Using PET-OMat-S in UPET 0.3.1, we search for the share of W replaced by Hf at which the lattice parameter b of W3MoN4 (Pmn2_1) equals 6.04 Å within 0.02 Å. You can only run the calculation at the following settings: 0, 33.3, 50, 83.3 and 100 %.

The calculation at 33.3 % comes out at 5.83 Å. The result is too low, but a single run cannot tell us which way to move. A second run at 50 % gives 5.87 Å. The direction was right, the step too small. At 83.3 %, further along, the result is 5.97 Å. We are closer now, but still short of the target. Going further to 100 % gives 6.03 Å. The result is within the tolerance, and the search is finished after four runs.

All runs so far are summarised below, listed in the order in which they were made.

| share replaced (%) | b (Å) |
|---|---|
| 33.3 | 5.83 |
| 50 | 5.87 |
| 83.3 | 5.97 |
| 100 | 6.03 |